At which biaxial strain in the (100) plane does the maximum atomic spin moment of Fe2CoNi (Pmmm) reach 2.486 μB, within 0.004 μB? This is answered by calculations with PBEsol in VASP. The possible settings for a run are limited to 0, +1, +2 and +3 %, so the answer has to be found among these values.

Starting at +3 %, the result is 2.566 μB. The value obtained at the extreme setting used first is too high. This leaves only the settings on one side to be examined, beginning with +1 %, for which the calculation gives 2.511 μB. The last two runs, joined by a straight line, point to roughly +0.1 %. The closest setting that can be used is 0 %, and it yields 2.484 μB. The deviation from the target is now within the tolerance. The search therefore ends after three runs.